**Finding the biaxial strain in the (001) plane that gives Ni3Pd2RuSi3 (Amm2) a chosen density**

Question: at which biaxial strain in the (001) plane does the density of Ni3Pd2RuSi3 (Amm2) reach 8.62 g/cm³, within 0.02 g/cm³? Calculations with PBEsol in VASP answer it. Only the settings -1.5, 0, +1.5 and +3 % are available for runs.

First run: 0 %, giving 8.71 g/cm³. +3 % is chosen next, because the value is too high and stretching a crystal usually lowers its density. It gives 8.51 g/cm³. Drawing a straight line through the last two results puts the target near +1.4 %. The run at +1.5 %, the nearest setting, gives 8.61 g/cm³. The target 8.62 g/cm³ is met within the tolerance, and the search ends.

The table lists every run, in order of execution.

```
strain (%)  density (g/cm³)
0                      8.71
3                      8.51
1.5                    8.61
```